The task is to find a share of Si replaced by Ga for NiPtIr2Si4 (Pm). At that share of Si replaced by Ga, the lattice parameter b should be 3.458 Å, within 0.004 Å. Calculations with PBE in VASP 6.6.1 answer this. The settings at which a calculation may be performed are restricted to 0, 6.25, 12.5 and 25 %.

Start at 0 %. The result is 3.494 Å. The first value was too high. It came from a setting at the end of the range. Every other setting lies on the same side. We try 12.5 % and get 3.460 Å. This result is within the tolerance. In total the search used two runs.